**The surface energy of films with (10-10) faces and the search for a target value**

Task: find which of 14 films with (10-10) faces has a surface energy of 2.148 J/m² within 0.100 J/m², calculating the surface energy with SevenNet-0 in SevenNet for one candidate at a time. From earlier calculations, the candidates have the following mean nearest-neighbour distances.

\begin{tabular}{lrrr}
\hline
candidate & crystal structure & film & mean nearest-neighbour distance (Å) \\
\hline
AlN(10-10) & wurtzite & 13.5 Å & 1.86 \\
MnBi(10-10) & NiAs type & 11.2 Å & 2.84 \\
CdPb2SeS2(10-10) & P-3m1 & 10.7 Å & 2.74 \\
LiC6(10-10) & P6/mmm & 11.2 Å & 1.52 \\
Sc2GaN3(10-10) & P-3m1 & 8.1 Å & 2.06 \\
Li2Mg3Au(10-10) & P-3m1 & 4.0 Å & 2.86 \\
NiS(10-10) & NiAs type & 6.0 Å & 2.28 \\
GaP(10-10) & wurtzite & 13.3 Å & 2.35 \\
W2Mo(10-10) & CdI2 type & 11.6 Å & 2.53 \\
CuSn(10-10) & NiAs type & 14.6 Å & 2.60 \\
NiCu(10-10) & R-3m & 5.8 Å & 2.43 \\
Sc2InN3(10-10) & P-3m1 & 8.4 Å & 2.09 \\
NaSrP(10-10) & P-62m & 6.7 Å & 2.89 \\
CaMg2(10-10) & P6\_3/mmc & 16.2 Å & 3.24 \\
\hline
\end{tabular}

Guide: for films with (10-10) faces, earlier results show a lower surface energy mostly where the mean nearest-neighbour distance is larger.

Start with CdPb2SeS2(10-10): 0.282 J/m². Below the target, so a smaller mean nearest-neighbour distance is needed: Sc2GaN3(10-10), at 2.06 Å, gives 2.297 J/m². Linear estimate from the last two results: mean nearest-neighbour distance about 2.11 Å. Closest remaining: Sc2InN3(10-10) at 2.09 Å, result 2.166 J/m². This is the crystal sought. The search took three runs.